I want to find which of the 12 crystals that contain lead reaches a volume per atom of 30.3 Å³, within 1.0 Å³. To answer this I calculate one candidate at a time with r2SCAN in the unnamed plane-wave code. The table below gives the known mean atomic mass of each candidate.

| candidate | structure | mean atomic mass (u) |
|---|---|---|
| CsPbBr3 | Pnma | 116 |
| Zn2Pb2As3P | R3m | 100 |
| CsPbI2Br | P4/mmm | 135 |
| KPbAs | P4_2/mmc | 107 |
| Ba2TiPbO6 | P4/mmm | 63 |
| Ge9Sn4Pb3 | P3m1 | 109 |
| Ti2Pb2P3Cl3 | P-6m2 | 71 |
| ZrNbPb2O6 | Pmm2 | 69 |
| MgSn2Pb2Se5 | Imm2 | 107 |
| BaGe2PbO6 | P4/mmm | 59 |
| CdPbAs2 | I-42d | 117 |
| SnPb | I-4m2 | 163 |

Earlier results for crystals that contain lead show that those with a higher mean atomic mass mostly have a larger volume per atom. I used this to guide the choice.

1. Starting with CsPbI2Br, I obtain a volume per atom of 47.8 Å³.
2. Since the result is above the target, I picked a crystal with a lower mean atomic mass: Ti2Pb2P3Cl3, at 71 u. It gives 21.1 Å³.
3. A straight line through the last two results puts the target at a mean atomic mass of about 93 u. Of the remaining candidates, Zn2Pb2As3P comes nearest (100 u), and it gives 25.9 Å³.
4. Linear estimate from the last two results: a mean atomic mass of about 127 u. Nearest remaining candidate: CdPbAs2, with 117 u. Result: 30.0 Å³.

This is the crystal I was looking for, so the search ends here.